**Adjusting the biaxial strain in the (001) plane to set the volume per atom of Zn2SeS (P-4m2)**

This section describes a search: at which biaxial strain in the (001) plane does the volume per atom of Zn2SeS (P-4m2) come to 21.20 Å³, within 0.03 Å³? The calculations were done with PET-OMAD-S, using UPET. For this question the available settings are 0, +1.5, +3 and +4.5 %. Intermediate values cannot be run.

A first run at 0 % yields 20.74 Å³. The result so far is too low, and stretching a crystal usually gives it more volume. On that basis the search continues with +3 %, which returns 21.20 Å³. This is within the tolerance, so the search ends here.